Task for Ba2CaB2O6 (C2/m): tune the biaxial strain in the (001) plane until the mean nearest-neighbour distance hits 1.704 Å, within 0.001 Å. All runs use PBEsol in VASP. The only settings we can calculate are -3, -2, -1 and 0 %.

We begin with 0 %, which yields 1.723 Å. The current value is too high. Because stretching a crystal usually moves its atoms apart, the search continues with −1 % and gets 1.717 Å. Drawing a straight line through the last two points puts the target near −3.2 %. At −3 %, the nearest option, we obtain 1.704 Å. That lies close enough to 1.704 Å, and the search ends after three runs.